## How the lattice parameter c of Se (P3_121) responds to share of Se replaced by S

The aim is to find the share of Se replaced by S at which the lattice parameter c of Se (P3_121) reaches 4.69 Å, within 0.04 Å. Calculations with PBE+D3(BJ) in VASP answer this. Only the settings 0, 33.3, 66.7, 83.3 and 100 % were available for the runs.

At 33.3 %, the calculation yields 4.90 Å.

This is too high. One run does not show which direction to go, so a second run is made at 83.3 %. It gives 4.52 Å.

Fitting a straight line to the last two runs points to about 61 %. We take 66.7 % as the nearest option. The result is 4.66 Å.

The result is within the tolerance. No further runs are needed.